Target: volume per atom of NaAuC2N2 (R-3) equal to 13.9 Å³ ± 0.2 Å³, varying the pressure. Method: PBEsol, run in Quantum ESPRESSO. Runs can be performed at 0, 2.5, 5 and 7.5 GPa, and at no other setting.

The search begins at 5 GPa, where the value obtained is 14.6 Å³. The current result is too high, and pressure lowers the volume per atom. The search therefore moves to 7.5 GPa. Result: 13.9 Å³. With this result the target of 13.9 Å³ is reached within the tolerance, and the search stops.